Tuning the mean nearest-neighbour distance of VCoSi (Amm2) by biaxial strain in the (001) plane

The aim here is a mean nearest-neighbour distance of 2.3611 Å for VCoSi (Amm2), accurate to 0.0030 Å, and the setting to vary is the biaxial strain in the (001) plane. All runs use PET-MAD-S 1.6 in UPET. It is worth stating the constraint explicitly: the only settings available for runs are -1.5, 0, +1.5 and +3 %.

A first run at 0 % yields 2.3517 Å. The value so far is too low. Since stretching a crystal usually moves its atoms apart, the next setting should lie on the side this indicates, and so we take +1.5 %, which gives 2.3687 Å. So the search stops short. The results for 0 % and +1.5 %, which are adjacent settings, bracket the target of 2.3611 Å, but neither is close enough. Of the two, +1.5 % comes nearer, at 2.3687 Å. Drawing a straight line between them, the target would be reached at about +0.8 %.